This section searches for the biaxial strain in the (001) plane at which TaWSiC (C2/m) has a mean nearest-neighbour distance of 2.2706 Å, within 0.0010 Å. The runs use SCAN in VASP 6.6.1. Results are available for -1.2, 0, +1.2 and +2.4 %, and nowhere in between.

The first run, at 0 %, gives 2.2557 Å. The value so far is too low. Since stretching a crystal usually moves its atoms apart, the next run uses +1.2 %, which gives 2.2631 Å. By a linear estimate from the last two runs, the target lies at about +2.4 %. Running at +2.4 %, the nearest available setting, gives 2.2700 Å. This is within the tolerance, so the search ends here.